The aim is to find which of 10 crystals of two elements has a Fermi velocity of 5.6 ×10⁵ m/s, within 0.2 ×10⁵ m/s. The Fermi velocity is calculated for one candidate at a time with LDA in PySCF. Structural relaxation had been carried out beforehand with r2SCAN+D3(BJ).

Known values of mean atomic mass for each candidate are given in the table.

\begin{tabular}{lr}
\hline
candidate & mean atomic mass (u) \\
\hline
InS (rock salt) & 73.4 \\
HfTe2 (R-3m) & 144.6 \\
CuSe (P4/nmm) & 71.3 \\
HgCl (CsCl type) & 118.0 \\
GeC (WC type) & 42.3 \\
TaS2 (CdI2 type) & 81.7 \\
GeC (NiAs type) & 42.3 \\
AsS (NiAs type) & 53.5 \\
AsS (wurtzite) & 53.5 \\
HfTe2 (CdI2 type) & 144.6 \\
\hline
\end{tabular}

The choice was guided by earlier results for crystals of two elements, in which a higher mean atomic mass mostly comes with a lower Fermi velocity.

1. HfTe2 (CdI2 type) is calculated first. Its Fermi velocity is 4.2 ×10⁵ m/s.
2. Too low a value calls for a lower mean atomic mass. The next candidate, HgCl with 118.0 u, gives 4.2 ×10⁵ m/s.
3. Since the value is too low, the next candidate should have a lower mean atomic mass. TaS2 (81.7 u) is chosen and gives 5.6 ×10⁵ m/s.

The search ends here, as this crystal fits the target. In total, three runs were made.